The goal is a mean nearest-neighbour distance of 2.50 Å, within 0.01 Å, for Zn7HgS8 (Pm). The setting to adjust is the share of S replaced by Se, and each run uses SevenNet-l3i5 in SevenNet. You may choose from 0, 12.5, 50, 87.5 and 100 %, and no other settings are possible.

The first run, at 87.5 %, gives 2.47 Å.

Next, to find out which way to move from a value that is too low, we run at 100 %: 2.50 Å.

Since this is within the tolerance, no further runs are needed. In total the search took two runs.